Here, 10 crystals that contain manganese are candidates. One of them should have a maximum atomic spin moment of 3.25 μB, within 0.09 μB. The candidates are calculated one by one with PBE, using VASP. Earlier calculations give the following values of density of states near the Fermi level for the candidates.

\begin{tabular}{lrr}
\hline
candidate & structure & DOS within 0.2 eV of the Fermi level (states/eV per atom) \\
\hline
MnZnO2 & I4\_1/amd & 0.1 \\
MnCoNi2B2 & Fmm2 & 0.9 \\
Mn3Zn2Al & P4/mmm & 0.7 \\
Mn2CoNi & P2/m & 1.5 \\
MnZnTeO & P3m1 & 0.1 \\
MnFe2Co & P2/m & 1.2 \\
LaMnO3 & cubic perovskite & 0.2 \\
MnFePd2 & Pmmm & 0.8 \\
Mn3Fe2Ni5 & P4/mmm & 0.9 \\
K2Mn2AsP & P4mm & 0.3 \\
\hline
\end{tabular}

It has been found for crystals that contain manganese that, where the density of states near the Fermi level is higher, the maximum atomic spin moment is mostly smaller. This guides the search.

For MnCoNi2B2, taken first, a maximum atomic spin moment of 2.19 μB is found.

This is too low. So a crystal with a lower density of states near the Fermi level is taken next: K2Mn2AsP, with 0.3 states/eV per atom. It gives 3.29 μB.

The crystal sought has therefore been found.